The question is at which biaxial strain in its plane the electron affinity of PdPtS4 (single layer) reaches 4.776 eV, within 0.010 eV. I answered it with PBE0@PBE calculations in GPAW 26.7.0. The crystal structures had been relaxed beforehand with PBEsol, a different method from the one used here. The runs are limited to -3, -1.5, 0, +1.5 and +3 %.

The first run, at 0 %, gives 4.697 eV. That lies below the target. A second run at -1.5 % was needed to find the direction. It gives 4.621 eV. A linear estimate through the last two runs points to about +1.6 %. +1.5 % is the nearest setting available, and it gives 4.782 eV. That is within the tolerance, so the search stops here.